Calculations with PBEsol in VASP are used to locate the biaxial strain in the (0001) plane at which the density of states near the Fermi level of In4Sb2PN (R3m) equals 0.232 states/eV per atom to within 0.005 states/eV per atom. Runs are available only at -3, -1.5, 0, +1.5 and +3 %.

A first calculation at 0 % yields 0.178 states/eV per atom.

The result is below the target. To learn the direction, a run at -3 % follows, which gives 0.231 states/eV per atom.

This is within the tolerance, and the search ends.